Which of 11 crystals that contain tungsten has a density of 14.14 g/cm³, within 0.30 g/cm³? The density is calculated for one candidate at a time with PET-MAD-S 1.6 in UPET. The candidates, with their known mean atomic mass:

```
candidate         mean atomic mass (u)
WP (NiAs type)                  107.41
Nb2PtW (Amm2)                   141.18
HfWSbP (Imm2)                   128.77
W2MoC3 (R32)                     83.28
VW2Si4Ge2 (Fmmm)                 75.14
K2ZrWO6 (P4/mmm)                 44.93
SrW6O18 (P6/mmm)                 59.15
WTeSO9 (P3m1)                    40.62
TiWSi4 (Amm2)                    57.34
TiAl6W (Cmmm)                    49.20
AgW3 (Cmmm)                     164.85
```

The choice is guided by earlier results for crystals that contain tungsten, in which the density is mostly higher where the mean atomic mass is higher.

The first calculation, of K2ZrWO6, yields 5.59 g/cm³.

Since the value is too low, Nb2PtW follows, with its higher mean atomic mass of 141.18 u. The result is 13.94 g/cm³.

The search ends here, as this crystal fulfils the requirement.